A Young's modulus of 79.7 GPa, to within 4.0 GPa, is sought among 16 crystals of space group I-4. One candidate at a time is calculated with PET-OMat-S in UPET. For each candidate, the mean nearest-neighbour distance from earlier calculations is given in the table below.

| candidate | mean nearest-neighbour distance (Å) |
|---|---|
| LuV2BiO8 | 1.862 |
| CuAgHgSiTe4 | 2.647 |
| ZnAu2GeTe4 | 2.703 |
| ZnCuAgSiTe4 | 2.624 |
| SiGe5N8 | 1.819 |
| AlInCu2Te4 | 2.639 |
| AlCuSiSe4 | 2.357 |
| LiFeAsO4 | 1.815 |
| MgCu2SnTe4 | 2.655 |
| LiIn2AgSe4 | 2.607 |
| ZrHf5N8 | 2.058 |
| MgZnCd2Se4 | 2.556 |
| Ga2HgTe4 | 2.705 |
| ZrZnCu2S4 | 2.341 |
| MnGaCu2Te4 | 2.605 |
| BPO4 | 1.485 |

Among crystals of space group I-4, those with a larger mean nearest-neighbour distance have mostly been found to have a lower Young's modulus. The choice is guided accordingly.

The search is begun with LiIn2AgSe4, for which 37.1 GPa is obtained.

Too low a value calls for a smaller mean nearest-neighbour distance, and ZrZnCu2S4, with 2.341 Å, is calculated next, yielding 55.1 GPa.

A straight line through the last two results puts the target at a mean nearest-neighbour distance of about 1.977 Å. Of the candidates left, ZrHf5N8 comes nearest, at 2.058 Å. It gives 80.3 GPa.

This crystal is accordingly taken as the one that was looked for, and no further crystals are examined.